Dependence of the density of BeSe (zinc blende) on biaxial strain in the (111) plane

Calculations with r2SCAN in VASP serve to find the biaxial strain in the (111) plane that brings the density of BeSe (zinc blende) to 4.370 g/cm³, to within 0.010 g/cm³. Calculations are available only at -3, -2, -1 and 0 %, so the answer must be chosen from these settings.

The search begins at 0 % with a value of 4.236 g/cm³. It is known that stretching a crystal usually lowers its density. The present value is too low, so the search moves to −2 % and obtains 4.376 g/cm³. With this result inside the tolerance, the search stops.